Of 12 crystals that contain silicon, one with an entropy at 298 K of 23 J/(K·mol of atoms), within 1 J/(K·mol of atoms), is sought. Each candidate is calculated in turn with PET-OMAD-S in UPET.

The table lists the volume per atom of each candidate as obtained in earlier calculations.

```
candidate          volume per atom (Å³)
Ni3PtSi8 (Pm-3m)                 13.811
HfSiS (P4/nmm)                   16.208
SnSiO4 (I4_1/amd)                10.672
SiGe (Pmma)                      21.237
Co3NiSi8 (Pm-3m)                 12.557
LuCu2Si2 (I4/mmm)                14.823
Mg4SiSn (P4/mmm)                 23.224
WSi3C4 (P3m1)                    10.926
Co3PdSi4 (R3)                    11.333
SiSn7 (P-43m)                    32.653
ZrSiO (P4/nmm)                   12.988
TaSi2 (I4/mmm)                   14.410
```

The choice is guided by earlier results for crystals that contain silicon, in which those with a larger volume per atom mostly also have a higher entropy at 298 K. The first candidate is Mg4SiSn. Its entropy at 298 K: 31 J/(K·mol of atoms). Above the target, so the choice moves to a smaller volume per atom. HfSiS (16.208 Å³) gives 26 J/(K·mol of atoms). Estimate (straight line, last two results): volume per atom of 11.998 Å³. Remaining candidate closest to it: Co3NiSi8, 12.557 Å³. Result: 19 J/(K·mol of atoms). The linear estimate for the volume per atom is about 14.643 Å³, and of the remaining candidates LuCu2Si2 comes nearest, with 14.823 Å³. It gives 31 J/(K·mol of atoms). A straight line through the last two results puts the target at a volume per atom of about 13.312 Å³. Nearest among those left: ZrSiO (12.988 Å³), which gives 21 J/(K·mol of atoms). Linear estimate from the last two results: volume per atom about 13.355 Å³. Closest remaining candidate: Ni3PtSi8, at 13.811 Å³. Result: 23 J/(K·mol of atoms). This meets the target of 23 J/(K·mol of atoms), so the search ends with this crystal.